The aim was to find which of 11 crystals with the cubic perovskite structure had a shear modulus of 49.4 GPa, within 4.0 GPa. The shear modulus was calculated for one candidate at a time with LAK in VASP. Earlier calculations had already given the formation energy for every candidate. These values are shown in the table.

| candidate | formation energy (eV/atom) |
|---|---|
| PbZrO3 | -2.81 |
| SrHfO3 | -3.74 |
| SnPbO3 | -1.73 |
| KHgCl3 | -1.31 |
| KPbCl3 | -1.73 |
| LiSrH3 | -0.61 |
| KTaO3 | -3.04 |
| HfPbO3 | -2.92 |
| SrZrO3 | -3.61 |
| SrHfSe3 | -1.56 |
| SrHfS3 | -1.97 |

Earlier results for crystals with the cubic perovskite structure showed that those with a higher formation energy mostly had a lower shear modulus. This trend guided the choice of candidates.

1. Candidate 1, SnPbO3, gave a shear modulus of 92.0 GPa.
2. Above target, so the search moved to a higher formation energy: LiSrH3 (-0.61 eV/atom) gave 48.8 GPa.

The match was found here, after two runs.